### Choosing the strain along [100] under uniaxial stress for a target volume per atom in AlGaO3 (P2_1)

Our goal here: a volume per atom of 13.692 Å³ for AlGaO3 (P2_1), within 0.009 Å³, by choosing the right strain along [100] under uniaxial stress. All runs are done with PET-MAD-S 1.6 in UPET 0.3.1. Calculations are limited to this set: -0.75, 0, +0.75 and +1.5 %.

We start at +0.75 % and get 13.819 Å³.

It helps to remember that stretching a crystal usually gives it more volume. Our value is too high, so -0.75 % is the next setting on the right side, and it gives 13.693 Å³.

The result lies within the tolerance, which completes the search.